## Searching crystals that contain tungsten for a given density of states near the Fermi level

A crystal is sought among 12 crystals that contain tungsten whose density of states near the Fermi level lies within 0.01 states/eV per atom of 0.59 states/eV per atom. The candidates are calculated in turn with optB86b-vdW, run in VASP 6.6.1. The mean atomic mass of each candidate is known beforehand. The values are:

| candidate | structure | mean atomic mass (u) |
|---|---|---|
| RbWN2F | P4/mmm | 63 |
| TaWC2 | P4/mmm | 97 |
| TiTaAl5W | P4/mmm | 68 |
| Ta2WN3 | Amm2 | 98 |
| ZrTiW2N2 | Amm2 | 89 |
| NaWO3 | cubic perovskite | 51 |
| NbWSe4 | P-6m2 | 99 |
| WSO | Cmmm | 77 |
| AlW | Cmme | 105 |
| AgIrW2 | Pmm2 | 167 |
| AlCoCuW | P4mm | 83 |
| ZrW2MoN2 | Amm2 | 97 |

The choice is guided by a trend seen in earlier results for crystals that contain tungsten: where the mean atomic mass is higher, the density of states near the Fermi level is mostly higher. We start with RbWN2F, which gives 0.33 states/eV per atom. Since the value falls short of the target, we turn to a crystal with a higher mean atomic mass, NbWSe4 (99 u). Its result is 0.47 states/eV per atom. This is too low, so a crystal with a higher mean atomic mass is taken next: AlW, with 105 u. It gives 0.59 states/eV per atom. Since this value is within the tolerance of the target, the crystal is the one sought, found after three runs.